**Target band gap among crystals of space group Pm-3m that contain sulfur**

Which of 8 crystals of space group Pm-3m that contain sulfur has a band gap of 1.5 eV, within 0.1 eV? Band gap is calculated for one candidate at a time with LDA in PySCF 2.15.1. Structure relaxation was carried out with PBEsol prior to the calculations reported here.

The candidates and their known mean atomic mass:

```
candidate  mean atomic mass (u)
Sn4SeS3                    81.2
Pb4TeS3                   131.6
Pb4Te3S                   155.5
Ca4S3O                     34.1
Ca4Te3S                    71.9
Sr4SeS3                    65.7
Ca4SO3                     30.0
Ca4TeS3                    48.0
```

Among crystals of space group Pm-3m that contain sulfur, a higher mean atomic mass has mostly gone with a smaller band gap in earlier results, and the search uses this.

First calculated: Pb4TeS3, with a band gap of 0.0 eV. This is too low, so a crystal with a lower mean atomic mass is next: Ca4Te3S, with 71.9 u. It gives 1.5 eV. The crystal sought has been found, after two runs.